**Required biaxial strain in the (001) plane for a target c-axis product of resistivity and mean free path in Au (fcc)**

Task: find the biaxial strain in the (001) plane at which the c-axis product of resistivity and mean free path of Au (fcc) reaches 8.48 ×10⁻¹⁶ Ω m², within 0.02 ×10⁻¹⁶ Ω m². Calculations use PW91 in VASP. We can run at -2, -1, +1 and +2 % and at no other setting.

Run 1 at +1 % gives 8.83 ×10⁻¹⁶ Ω m². Too high. The direction is not yet known. A probe at -2 % gives 8.47 ×10⁻¹⁶ Ω m². This is within the tolerance. The search ends after two runs. For reference, interpolation puts exactly 8.48 ×10⁻¹⁶ Ω m² at about -1.92 %.